At which share of Hf replaced by Zr does the mean nearest-neighbour distance of Hf3N4 (Fd-3m) reach 2.1196 Å, within 0.0010 Å? Calculations with PBEsol in VASP 6.6.1 answer this. Calculations can be done at 0, 16.7, 50, 83.3 and 100 % and at no other setting.

Starting at 0 %, the result is 2.0987 Å. A value that is too low at the outermost setting leaves a single direction open. The search therefore continues with 16.7 % and obtains 2.1008 Å.

Moving in the same direction, since the last step did not go far enough, the next run at 50 % yields 2.1153 Å. Since the last step fell short, the next run goes further, to 83.3 %, and gives 2.1196 Å. This is within the tolerance, and the search ends.

Every run described above is included in the table below, which keeps the order in which the runs were made.

<table>
<tr><th>share replaced (%)</th><th>mean nearest-neighbour distance (Å)</th></tr>
<tr><td>0</td><td>2.0987</td></tr>
<tr><td>16.7</td><td>2.1008</td></tr>
<tr><td>50</td><td>2.1153</td></tr>
<tr><td>83.3</td><td>2.1196</td></tr>
</table>